Question for this entry: at which pressure does the change in volume per atom of MgAl2GeC (P3m1) come to -1.51 % (within 0.20 %)? I answer it with r2SCAN runs in GPAW. For this, I am restricted to runs at 1.5, 3, 4.5 and 6 GPa.

The first run, at 3 GPa, gives -3.12 %. That is too low, and one run does not tell me which way to go, so I made a second run at 1.5 GPa. It gives -1.63 %. Close enough to -1.51 %. Search done.